Target: a volume per atom of 13.324 Å³ for ZrTiPb2O6 (I4mm), to within 0.030 Å³. Variable: biaxial strain in the (100) plane. Calculations: PBEsol, VASP. Calculations are available only at -2, -1, 0, +1 and +2 %.

Starting at +2 %, the value obtained is 13.685 Å³. The result is too high. The next setting, 0 %, was taken on the side indicated by the fact that stretching a crystal usually gives it more volume. It gave 13.331 Å³. This meets the target within the tolerance. No further runs were made.